This section determines the biaxial strain in the (0001) plane for which Te (P3_221) has a mean nearest-neighbour distance of 2.8838 Å, with a tolerance of 0.0006 Å. The calculations were done with UPET 0.3.1 at the PET-OMat-S+D3(BJ) level. Runs are limited to -2, -1, 0, +1 and +2 %.

At 0 %, the calculated value is 2.8883 Å.

Stretching a crystal usually moves its atoms apart, and the value so far is too high. The next run accordingly uses -2 % and yields 2.8840 Å. Result: -2 %, with 2.8840 Å. The target of 2.8838 Å is met after two runs.